## Ni2AsPS2 (P2_1): finding the biaxial strain in the (001) plane that gives a target in-plane stress

The question addressed by these PET-OMat-S calculations in UPET is at which biaxial strain in the (001) plane the in-plane stress of Ni2AsPS2 (P2_1) equals 3.9 GPa, within a tolerance of 0.4 GPa. Only the settings -2, -1, +1 and +2 % were available for the runs.

We start at -2 %, where the calculation yields -4.7 GPa. At this point the result is too low. It is known that more stretching needs more tensile stress. This points the search toward +1 %, where the value is 2.0 GPa. According to a straight line through the previous two runs, the target lies at about +1.9 %. At +2 %, the setting closest to this, the calculation gives 3.8 GPa. That value is close enough to the target of 3.9 GPa, and no further runs are needed.